Which strain along [110] under uniaxial stress yields a transverse strain of 1.184 % (within 0.100 %) for Co2SiGe (P4/mmm)? We answer with LDA calculations in VASP 6.6.1. Only -2, -1, +1 and +2 % are available as settings for the runs.

The first run, at +1 %, gives −0.554 %. We know that a crystal that is stretched in one direction usually shrinks across it. With the current value too low, this points to −1 %, which yields 0.638 %. The linear estimate from the last two runs points to about −1.9 %. We run at −2 %, the closest available setting, and obtain 1.158 %. We accept this result, since it falls within the tolerance around the target 1.184 %. The search ends after three runs.